Calculations with PBEsol in GPAW are carried out at several values of the biaxial strain in the (0001) plane until the density of Zn2TeSe (P3m1) lies within 0.01 g/cm³ of 5.44 g/cm³. Results can be obtained at 0, +1, +2 and +3 % and at no other setting.

The first calculation, at 0 %, yields 5.60 g/cm³. Given that stretching a crystal usually lowers its density, a value that is too high points towards +2 %. The run at that setting gives 5.44 g/cm³. The result meets the target within the tolerance, and the search stops here, after two runs.